The aim is to find the biaxial strain in the (001) plane that brings the volume per atom of Ca2GeO4 (I4/mmm) to 11.28 Å³, to within 0.02 Å³. Calculations use LDA in VASP. We can run at -1.5, -0.75, 0, +0.75 and +1.5 % only.

A first run at 0 % returns 11.40 Å³.
The value so far is too high. Since stretching a crystal usually gives it more volume, the next run uses −1.5 %, which gives 11.17 Å³.
Drawing a straight line through the last two points puts the target near −0.78 %. We run the closest available setting, −0.75 %, and get 11.28 Å³.
The target of 11.28 Å³ is thus met within the tolerance after three runs.